This entry records a search for the strain along [100] under uniaxial stress at which Si3SnO8 (Immm) attains a band gap of 5.79 eV to within 0.01 eV, using HSE06@PBE in GPAW. The geometries are taken from an earlier relaxation carried out with r2SCAN. Calculations for this entry are available only at -2.25, -1.5, -0.75 and 0 %.

A first calculation at 0 % returns 5.70 eV.

The opening run sat at the end of the available range and fell short of the target. Only one direction is left to try, so −0.75 % follows, with a result of 5.79 eV.

This result lies within the tolerance, and the search ends.